Out of 9 crystals of space group P3m1, which one has a mean nearest-neighbour distance of 2.493 Å, within 0.020 Å? We calculate mean nearest-neighbour distance one candidate at a time with PET-OMat-S in UPET 0.3.1. Here's the mean atomic mass of each candidate, which we already know:

```
candidate   mean atomic mass (u)
AlCuIr                     94.25
NbCrMo4N6                  51.06
Zn5CdO6                    44.61
TiWCN                      64.43
TiSi4C5                    22.03
Al4In4AsN7                 46.26
TiTa2NbCo8                 81.18
K3CrAgSeO8                 34.58
NbMoSiC                    57.24
```

Earlier results for crystals of space group P3m1 show that those with a higher mean atomic mass mostly have a larger mean nearest-neighbour distance. We can use that to guide the choice.

The first candidate is K3CrAgSeO8, which gives 1.946 Å.

Too low. Next is TiTa2NbCo8, whose mean atomic mass is higher at 81.18 u, and it gives 2.483 Å.

This crystal fits, and the search ends after two runs.